Which of the 11 crystals that contain indium has a band gap of 1.03 eV? A result within 0.09 eV is accepted, and the band gap is obtained for each candidate separately from r2SCANh calculations in VASP. All structures used here had been relaxed beforehand, with PBE.

For all candidates, the mean atomic mass is known in advance. The values are as follows.

```
candidate          mean atomic mass (u)
InBN2 (P3m1)                         38
AlGa2InO6 (R3)                       38
GaInO3 (P6_3/mmc)                    47
In4AsP3 (Amm2)                       78
In2S3 (Imm2)                         65
Ga2InSbAs2 (P3m1)                    88
ScInN2 (R-3m)                        47
Sc2GaInO6 (P-3m1)                    37
InP (zinc blende)                    73
In2Se3 (Imm2)                        93
AlIn3SbP3 (Amm2)                     73
```

Earlier results for crystals that contain indium show a tendency for a higher mean atomic mass to go with a smaller band gap, and this tendency guides the search. The search is begun with AlGa2InO6, for which 3.90 eV is obtained. The value lies above the target. A candidate with a higher mean atomic mass is therefore needed, and Ga2InSbAs2, with 88 u, is calculated, giving 0.23 eV. From a linear estimate based on the last two results, the target should be met at a mean atomic mass near 77 u. The closest candidate left is In4AsP3, with 78 u, for which 1.01 eV is obtained. Since the target of 1.03 eV is met within the tolerance, this crystal is taken as the answer.